# Adjusting biaxial strain in the (001) plane to reach a chosen strain normal to the plane in Li2CuS2 (P-4m2)

Calculations with PBE in SIESTA were used to find the biaxial strain in the (001) plane that brought the strain normal to the plane of Li2CuS2 (P-4m2) to -2.101 %, within 0.300 %. We could run the calculations at -3, -1.5, +1.5 and +3 %, and at no other settings.

Started at +1.5 %. Result: -1.375 %. Result too high. Because a crystal that is stretched in a plane usually gets thinner across it, the search moved to +3 %, which returned -2.920 %. Neither +1.5 % nor +3 % gave a result within the tolerance, although the target of -2.101 % fell between them and no setting lay between the two. The nearest result was -1.375 %, from +1.5 %. Interpolating linearly between them gave an estimate of about +2.2 %.